The mean nearest-neighbour distance of Li2Si2O5 (Ccc2) is to be brought to 1.6940 Å, within 0.0030 Å, by varying the share of Si replaced by Ge. Each run is a SevenNet-0+D3(BJ) calculation in SevenNet 0.13.0. The accessible settings are limited to 0, 25, 50, 75 and 100 %.

The first run, at 75 %, gives 1.7507 Å. The result exceeds the target. A second run, at 100 %, shows the direction and gives 1.7852 Å. The last two runs give a linear estimate of about 34 %. At 25 %, the nearest available setting, the result is 1.7020 Å. The change was in the right direction but too small, so the next run is further on, at 0 %. It gives 1.6873 Å. Result: no setting qualifies. The neighbours 0 % and 25 % bracket 1.6940 Å without reaching the tolerance. 0 % is nearer, with 1.6873 Å. On a straight line between them, 1.6940 Å is reached at about 11 %.